### Selecting among crystals that contain chlorine a crystal with a chosen band gap

In this example we ask which of 12 crystals that contain chlorine has a band gap of 5.019 eV, within 0.300 eV. The band gap is calculated for one candidate at a time, using rSCAN in Quantum ESPRESSO. The crystal structures used here had previously been relaxed with PBEsol. The following table lists the known mean atomic mass of each crystal.

| candidate | structure | mean atomic mass (u) |
|---|---|---|
| K2PdBr3Cl | Amm2 | 65.7 |
| K2PdCl4 | P4/mmm | 46.6 |
| K3Br2Cl | P3m1 | 52.1 |
| Cs3BrCl2 | P-6m2 | 91.6 |
| Au2ICl | P3m1 | 139.1 |
| Ag2BrCl | P4/mmm | 82.8 |
| NaLiCl2 | P4/mmm | 25.2 |
| Hg2P3Cl | C2/c | 88.3 |
| Na3LiCl4 | Pm-3m | 27.2 |
| NaLi3Cl4 | Pm-3m | 23.2 |
| Y2PBrCl2 | Pmmm | 59.9 |
| CaBrCl | P2/m | 51.8 |

For crystals that contain chlorine, earlier results suggest a simple rule: where the mean atomic mass is higher, the band gap is mostly smaller. We let this rule guide the search. To begin with, we calculate CaBrCl and find a band gap of 5.392 eV. Since the value is too high, the next candidate should have a higher mean atomic mass. We take Y2PBrCl2 (59.9 u) and find 0.000 eV. From a straight line through the last two results we estimate a mean atomic mass of about 52.4 u. The best match among the remaining crystals is K3Br2Cl (52.1 u), for which we find 4.867 eV. This crystal therefore meets the target of 5.019 eV, and the search is complete. It took three runs.